**The mean nearest-neighbour distance of CsB2C6 (Amm2) as a function of strain along [010] under uniaxial stress**

At what strain along [010] under uniaxial stress does CsB2C6 (Amm2) attain a mean nearest-neighbour distance of 1.6702 Å, to within 0.0005 Å? Calculations with PBE in VASP are used to answer this. Calculations are available only at the following settings: -1.6, -0.8, 0, +0.8 and +1.6 %.

The search begins at 0 %, where the result is 1.6641 Å.

So far the value is too low. It is known that stretching a crystal usually moves its atoms apart. The search therefore moves to +1.6 %, and the result is 1.6700 Å.

This is within the tolerance around the target, and no further runs are needed. The search required two runs in total.